**Search over biaxial strain in the (001) plane for a wanted mean nearest-neighbour distance of Cs2PtI6 (Fm-3m)**

Here the biaxial strain in the (001) plane is varied until the calculated mean nearest-neighbour distance of Cs2PtI6 (Fm-3m) lies within 0.001 Å of 2.987 Å. All runs use r2SCAN in VASP 6.6.1. Calculations are limited to a fixed set of settings, namely -2.4, -1.2, 0, +1.2 and +2.4 %.

At 0 %, the starting point, the result is 3.010 Å. The value obtained so far is too high. Because stretching a crystal usually moves its atoms apart, the search moves to −1.2 %, which gives 2.999 Å. Drawing a straight line through the two most recent results puts the target near −2.5 %, so the next run uses the closest available setting, −2.4 %, and obtains 2.987 Å. The target is met at −2.4 %, with 2.987 Å, and the workflow finishes after three runs.